Finding the strain along [100] under uniaxial stress that gives SiGe (Ama2) a chosen uniaxial stress

Which strain along [100] under uniaxial stress gives SiGe (Ama2) a uniaxial stress of -2.133 GPa, to within 0.300 GPa? r2SCAN runs in VASP 6.6.1 settle this. Runs are possible only at the following settings: -1.6, -0.8, +0.8 and +1.6 %.

First run: +0.8 %, giving 1.244 GPa. So far the value is too high, and more stretching needs more tensile stress. Hence the next run uses -1.6 %. Result: -2.613 GPa. The target lies between the results at -1.6 % and +0.8 %, so the next run is at -0.8 %. It gives -1.295 GPa. The target -2.133 GPa lies between the results of the neighbouring settings -1.6 % and -0.8 %, yet both miss the tolerance. Closest: -1.6 %, giving -2.613 GPa. Linear interpolation puts the target at about -1.31 %.